The aim is to find the biaxial strain in the (001) plane at which GaAs (zinc blende) has a density of 5.122 g/cm³, within 0.006 g/cm³. The runs were made with MACE-MPA-0 in MACE. Only the settings -3, -2, -1 and 0 % are available for runs.

At 0 %, the first run yields 5.083 g/cm³.

Here the value is too low, and stretching a crystal usually lowers its density. This points to -1 % as the next setting, which yields 5.126 g/cm³.

This meets the target of 5.122 g/cm³ within the tolerance, and no further runs are needed.

Interpolated between the runs, the setting that gives exactly 5.122 g/cm³ is close to -0.91 %.